Elastic constant C33 target across crystals of space group R-3m that contain tin

Search across 9 crystals of space group R-3m that contain tin. Target elastic constant C33: 208 GPa ± 9 GPa. Each candidate is run with SevenNet-l3i5 in SevenNet.

Earlier calculations supply formation energy for all candidates, listed below.

| candidate | formation energy (eV/atom) |
|---|---|
| HgPt6Sn | −0.1026 |
| Co6HgSn | 0.2422 |
| Ni3Cu3Sn2 | −0.0844 |
| Li4Mg2SnPb | −0.2854 |
| Sn5Te2S3 | −0.3478 |
| Ti4Cr2AlSn | −0.2135 |
| Li4Cd2SnPb | −0.3058 |
| Ni3SnPbS2 | −0.3807 |
| Sn2SeS3 | −0.3584 |

For crystals of space group R-3m that contain tin, a higher formation energy has mostly gone with a higher elastic constant C33 in earlier results. That trend steers the selection.

Starting point HgPt6Sn, result 277 GPa. This is too high, so a crystal with a lower formation energy comes next: Ti4Cr2AlSn, whose formation energy is −0.2135 eV/atom. It gives 213 GPa. The result is close enough to 208 GPa, so this crystal is the one. Search finished.